## Finding, among crystals that contain sodium, a crystal that meets a required density

The question here is which of 9 crystals that contain sodium has a density of 7.430 g/cm³, within 0.200 g/cm³. The density is calculated with r2SCAN in the unnamed code, for one candidate at a time.

What is known in advance is the mean atomic mass of each candidate, set out below.

| candidate | structure | mean atomic mass (u) |
|---|---|---|
| K2Na3F5 | I4/mmm | 24.2 |
| Na4HgSb2 | R-3m | 76.6 |
| NaCo4Sb12 | Im-3 | 101.2 |
| Na3PO4 | Pnma | 20.5 |
| NaSb | P6_3/mmc | 72.4 |
| KNaSe | half-Heusler | 47.0 |
| Na4Ag3AuTe2Se2 | Fmm2 | 85.5 |
| NaLiTa2O6 | R32 | 48.8 |
| Na4MgTe2Cl2 | I4/mmm | 49.2 |

Among crystals that contain sodium, a higher mean atomic mass has mostly gone together with a higher density in earlier results. The search makes use of this tendency.

Taking Na4MgTe2Cl2 as the first candidate, we obtain a density of 3.179 g/cm³. The value is below the target, and the next candidate is therefore NaCo4Sb12, whose mean atomic mass of 101.2 u is higher. Its result is 7.541 g/cm³. This is the crystal that was sought, and the search ends here.